The question was at which share of Ti replaced by V the gap between filled and empty levels of PbTiO3 (P4mm) reached 3.248 eV, within 0.005 eV. It was answered with HSE06 calculations in the unnamed plane-wave code. Runs were available for 0, 8.33, 12.5 and 25 %, and only for these.

The run at 0 % came first and yielded 3.210 eV. With the first run at the end of the range and its value too low, only one direction was left to search. The run at 8.33 % followed and returned 3.229 eV.

A straight line through the last two runs reached the target at about 16.7 %. The nearest available setting was 12.5 %, which gave 3.246 eV. Since this met the target within the tolerance, the search was complete after three runs.